The task: find the biaxial strain in the (001) plane at which CrCo2CuO4 (C2/m) has an in-plane stress of −3.4 GPa, to within 0.3 GPa. We compute with PET-OMat-S in UPET. The set of possible settings consists of -1, -0.5, +0.5 and +1 % and nothing in between.

We begin with +0.5 %. The result is 1.4 GPa. The current result is too high. We use the fact that more stretching needs more tensile stress and choose −1 % as the next setting. This run gives −3.3 GPa. The search ends at −1 %, where the value of −3.3 GPa meets the target, after two runs.